The target is a work function of 3.87 eV for In (bcc), with a tolerance of 0.01 eV. The setting varied is the thickness of a film with (111) faces. Each run uses PBE in GPAW. Before these calculations, all structures were relaxed with PBEsol. Calculations are available only at 4.3, 6.4, 8.6 and 10.7 Å.

The first run is at 4.3 Å. It gives 4.02 eV. A value that is too high came from the first run. That run used a setting at the end of the range. The remaining candidates all lie on one side. 6.4 Å comes next. The result is 3.92 eV.

Further in the same direction lies 10.7 Å. The run there gives 3.75 eV. The results at 6.4 Å and 10.7 Å bracket the target. A run at 8.6 Å lies between them. It yields 3.86 eV. This is within the tolerance. The search ends here.